Goal: among 10 crystals of space group R3m that contain sulfur, find one with an effective hole mass of 0.48 mₑ (tolerance 0.01 mₑ). Each candidate is calculated separately in CP2K 2026.2 at the PBE+D3 level. Known minimum direct gap values for the candidates, from earlier calculations:

```
candidate,minimum direct gap (eV)
AuSbSeS,1.44
Al2SeS,2.32
HgPbS2,1.06
Sb2Te2S,0.41
CuCSN,2.48
Cd2SeS,0.65
BiSb3S6,0.30
Zn3Cd5SeS7,1.13
GaInS2,0.83
In2SeS,0.45
```

Earlier results for crystals of space group R3m that contain sulfur show that those with a larger minimum direct gap mostly have a larger effective hole mass. This guides the choice. First candidate: AuSbSeS, with an effective hole mass of 0.53 mₑ. The result is above target. Next comes HgPbS2, whose minimum direct gap is smaller at 1.06 eV, and it gives 0.48 mₑ. It meets the target of 0.48 mₑ. This is the crystal sought.